Which of 14 crystals that contain aluminium has a formation energy of -0.67 eV/atom, within 0.09 eV/atom? To answer this, the formation energy was calculated one candidate at a time using MACE-MPA-0 in MACE.

The following table summarises the volume per atom of each candidate as known from earlier calculations.

| candidate | volume per atom (Å³) |
|---|---|
| NbAlMo (P3m1) | 16.295 |
| CaHfAl2O6 (I-42m) | 10.018 |
| Al2Ga3Sb5 (C2) | 29.828 |
| AlInAg2Se4 (Ama2) | 27.213 |
| CrAlCoSb (P2_1) | 14.825 |
| MgAlGa3CdO8 (R3m) | 11.082 |
| AlCu (WC type) | 13.496 |
| AlSb3As2P2 (Pmm2) | 24.596 |
| AlGaIn2Sb4 (P-42m) | 32.843 |
| Zr4AlC3 (P6_3/mmc) | 15.266 |
| AlBAsN (P3m1) | 12.725 |
| Al2CoCuRu2 (Cmmm) | 12.915 |
| Al2GaSb3As4P2 (Cm) | 24.584 |
| Al2CoNi (Cmcm) | 11.820 |

Previous results for crystals that contain aluminium reveal a tendency for a larger volume per atom to accompany a higher formation energy, and the candidates were chosen with this in mind.

The first candidate is NbAlMo, whose formation energy comes out as -0.18 eV/atom.

Because the last result is too high, Al2CoNi was taken next, as its volume per atom of 11.820 Å³ is smaller, and the calculation gives -0.62 eV/atom.

This meets the target of -0.67 eV/atom within the tolerance, so the search ends with this crystal after two runs.